### MoN (P6_3/mmc): finding the pressure that gives a chosen mean nearest-neighbour distance

The aim here is to find the pressure that gives MoN (P6_3/mmc) a mean nearest-neighbour distance of 2.1378 Å, within 0.0010 Å. I ran the calculations with PET-OMAD-S in UPET. The settings are limited to 0, 4, 8 and 12 GPa, so any run has to use one of them.

The first run, at 0 GPa, gave 2.1458 Å.

At this point the result was too high. It is known that pressure usually brings the atoms closer together, and that told me which side to search on. The next setting was 8 GPa, with a result of 2.1310 Å.

Drawing a straight line through the last two results, I expected the target near 4.3 GPa. The closest setting I could use was 4 GPa, which gave 2.1382 Å.

Since this lies within the tolerance, no further runs were needed. The search took three runs in total.